Calculations at the r2SCAN level in VASP were used to locate the strain along [001] under uniaxial stress at which Pb5Se4S (Immm) attains a band gap of 0.602 eV, to within 0.010 eV. Runs can be carried out only at 0, +1.2, +2.4 and +3.6 %, with no intermediate settings.

At 0 %, the initial run returns 0.672 eV.
With the first run placed at one end of the range of settings and its result too high, all remaining candidates lie on a single side. Among them, +2.4 % comes next, and it gives 0.521 eV.
The linear estimate based on the last two runs is about +1.1 %, and the closest setting that can be used, +1.2 %, gives 0.599 eV.
This value is within the tolerance, so the search ends after three runs.